Here the question is at what biaxial strain in its plane the mean nearest-neighbour distance of Zr2P2BrCl (single layer) comes to 2.654 Å within 0.002 Å, and it is answered by PET-OMat-S calculations run in UPET. At -2, -1, 0, +1 and +2 %, and at no other setting, runs could be performed.

At 0 %, the initial value is 2.663 Å. The value obtained so far is too high. Since stretching a crystal usually moves its atoms apart, the next run uses -2 %, which gives 2.638 Å.

Next, -1 % is chosen as the available setting nearest to -0.7 %, where a straight line through the last two results meets the target. It gives 2.654 Å. With this value inside the tolerance, the search is complete.